# Sifting through films with (110) faces that contain zinc in pursuit of a given work function

Which of 8 films with (110) faces that contain zinc has a work function of 4.0 eV, to within 0.1 eV? To find out, the work function is calculated for one candidate at a time with PBEsol in SIESTA 5.4.2. Earlier calculations already give the mean nearest-neighbour distance of each candidate, as the table below shows.

```
candidate        crystal structure                     film  mean nearest-neighbour distance (Å)
Zn3Ni2Cu(110)               P4/mmm                    7.6 Å                                 2.44
ZnRu2Ge(110)                P4/mmm                    6.3 Å                                 2.53
TiZn(110)                CsCl type                    8.8 Å                                 2.68
ZnCu(110)                CsCl type                   10.3 Å                                 2.50
ScZn2Ag3(110)                    –   7 Å, Zn at the surface                                 2.73
Li2Zn3CuN3(110)                  –  10 Å, Cu at the surface                                 1.98
Ti2ZnSi(110)                  Pmmm                    4.5 Å                                 2.63
La2ZnAu3(110)                    –   8 Å, Zn at the surface                                 2.79
```

Earlier results for films with (110) faces that contain zinc show that those with a larger mean nearest-neighbour distance mostly have a smaller work function, which helps to guide the choice.

Beginning with La2ZnAu3(110), we obtain a work function of 2.6 eV. Too low, so we turn to a smaller mean nearest-neighbour distance, choosing Zn3Ni2Cu(110) (2.44 Å), which gives 4.2 eV. Joining the last two results with a straight line gives a mean nearest-neighbour distance of about 2.48 Å for the target, and among the remaining crystals ZnCu(110) (2.50 Å) lies nearest. Its result is 4.5 eV. The result for ZnCu(110) moved away from the target, against the rule of thumb, so the mean nearest-neighbour distance is not all that counts. The search goes on. Since the value is above the target, a crystal with a larger mean nearest-neighbour distance comes next. TiZn(110), whose mean nearest-neighbour distance is 2.68 Å, yields 4.1 eV. That settles it: this is the crystal that meets the target of 4.0 eV.